Among 9 point defects in crystals that contain antimony, one with a defect formation energy of 13.38 eV, within 0.20 eV, is wanted. The calculations are done with PBEsol in Quantum ESPRESSO, candidate by candidate. Earlier calculations give the outward shift of the neighbours for every candidate, as shown in the following table.

| candidate | crystal structure | defect | mean outward shift of neighbours (Å) |
|---|---|---|---|
| Ga2SbP | P3m1 | P vacancy, cell of 35 atoms | −0.557 |
| BaSb2O6 | P-31m | Sb vacancy, cell of 26 atoms | 0.186 |
| In5SbP4 | I-4 | In vacancy (next to 4 P), cell of 29 atoms | −0.241 |
| Ge2Sb2Te5 | Cm | Sb-on-Ge antisite (site 2 of 2), cell of 36 atoms | 0.078 |
| Li2NbSbO6 | R-3 | Li vacancy, cell of 39 atoms | 0.102 |
| In5Sb2As3 | R3m | As-on-Sb antisite (site 1 of 2), cell of 30 atoms | −0.136 |
| MnIrSb | half-Heusler | Ir-on-Mn antisite, cell of 24 atoms | −0.029 |
| MnNiSb | half-Heusler | Sb vacancy, cell of 23 atoms | 0.014 |
| Al8SbAs7 | Pm | Al-on-As antisite (site 6 of 7), cell of 32 atoms | 0.091 |

Earlier results for point defects in crystals that contain antimony show that those with a larger outward shift of the neighbours mostly have a higher defect formation energy. We use this to guide the choice of the next candidate.

We begin with the Sb vacancy in MnNiSb. Its defect formation energy comes out as 4.21 eV. The value lies below the target. We therefore choose a crystal with a larger outward shift of the neighbours, namely the Sb vacancy in BaSb2O6 (0.186 Å), which gives 13.30 eV. That is close enough to 13.38 eV, and the search among the crystals is complete.